Which of 10 films that contain magnesium comes to an ionisation energy of 3.44 eV, within 0.10 eV, was determined through successive PBE calculations in GPAW, one candidate per run.

Earlier calculations give the mean nearest-neighbour distance for each candidate, as shown below.

| candidate | crystal structure | film | mean nearest-neighbour distance (Å) |
|---|---|---|---|
| MgCdS2(11-20) | P3m1 | 6.2 Å | 2.4356 |
| LiMgAs(110) | half-Heusler | 6.6 Å | 2.6300 |
| Mg2Ge(111) | antifluorite | 3.7 Å | 2.7371 |
| MgSnPb4S6(110) | P2/m | 10.8 Å | 2.6919 |
| Mg2Sn(111) | – | 12 Å, Mg at the surface | 2.8900 |
| MgTi2O5(001) | Cmcm | 10.1 Å | 1.8548 |
| NaMgAs(001) | P4/nmm | 14.4 Å | 2.8486 |
| MgZnSe2(11-20) | P3m1 | 8.3 Å | 2.4630 |
| MgTe(10-10) | wurtzite | 4.0 Å | 2.7387 |
| MgZnO2(110) | P4/mmm | 8.6 Å | 2.1321 |

The choice was guided by earlier results for films that contain magnesium, in which a larger mean nearest-neighbour distance usually accompanied a lower ionisation energy.

1. The search begins with LiMgAs(110), which gives 4.59 eV.
2. As the value is above the target, Mg2Sn(111) is chosen next for its larger mean nearest-neighbour distance of 2.8900 Å, and it gives 3.39 eV.

Its result meets the target of 3.44 eV within the tolerance, which identifies it as the crystal sought.